We ask which of 9 crystals that contain lithium has a minimum direct gap of 5.5 eV, within 0.2 eV. The minimum direct gap is calculated with HSE06 in VASP 6.6.1, one candidate at a time. The structures used here had previously been relaxed with PBEsol. For every candidate, the mean atomic mass is known in advance and is given in the following table.

| candidate | mean atomic mass (u) |
|---|---|
| RbLiTaNbO6 (R3m) | 46.23 |
| BaCaLi2Sb2 (P-3m1) | 72.47 |
| CsLiSnN2 (P-4m2) | 57.31 |
| Li2TiO3 (C2/c) | 18.29 |
| CsLiTaNbO6 (R3m) | 50.97 |
| KLiTa2O6 (R3) | 50.39 |
| Li3Bi (P6_3/mmc) | 57.45 |
| Li7SbO6 (R3) | 19.02 |
| NaLiAs2Se4 (Cm) | 61.96 |

Within crystals that contain lithium, earlier results link a higher mean atomic mass to a smaller minimum direct gap in most cases, which offers a guide for the search. The search starts with RbLiTaNbO6, whose minimum direct gap is found to be 4.0 eV. This is too low, so a crystal with a lower mean atomic mass is chosen next: Li7SbO6, with a mean atomic mass of 19.02 u. It gives 5.6 eV. That crystal meets the target within the tolerance, so the search concludes here, having taken two runs.